### Solution: choosing one of the crystals of space group P3m1 by its maximum zone-centre phonon frequency without LO shift

The task is to pick from 8 crystals of space group P3m1 one whose maximum zone-centre phonon frequency without LO shift is 488 cm⁻¹, to within 10 cm⁻¹. I run LDA calculations in GPAW for one candidate after another. For each candidate I already know the volume per atom from earlier calculations:

| candidate | volume per atom (Å³) |
|---|---|
| Al6SbAs5 | 23.32 |
| Cd3SeS2 | 24.78 |
| AlGaPN | 15.21 |
| YScAlN3 | 10.93 |
| Ge7C | 19.60 |
| Mg3SeS2 | 22.94 |
| ZnHgSe2 | 24.59 |
| Si3Ge | 20.30 |

Among crystals of space group P3m1, a larger volume per atom has mostly gone with a lower maximum zone-centre phonon frequency without LO shift in earlier results, and this guides my choice. First I calculate Cd3SeS2: 302 cm⁻¹. Too low. I move to a smaller volume per atom and choose Si3Ge (20.30 Å³), which gives 495 cm⁻¹. The result is within the tolerance, so this is the crystal I wanted.